Adjusting shear strain between [1-100] and [11-20] to reach a target minimum optical phonon frequency for Te (P3_221)

I want the shear strain between [1-100] and [11-20] that brings the minimum optical phonon frequency of Te (P3_221) to 76.0 cm⁻¹, within 0.5 cm⁻¹, and I find it through PET-OMat-S+D3(BJ) calculations in UPET. The workflow only runs at a fixed set of settings, so I can choose among 0, +2.25, +4.5 and +6.75 % and no other values.

The run at 0 % comes first and gives 81.2 cm⁻¹. Because the first run, at the end of the range, gave a value that was too high, I could only move in one direction. I chose +2.25 % and obtained 78.5 cm⁻¹. The straight line through the last two results crosses the target at about +4.3 %. At the nearest setting, +4.5 %, I get 76.1 cm⁻¹. The search is complete after three runs, as the result falls within the tolerance.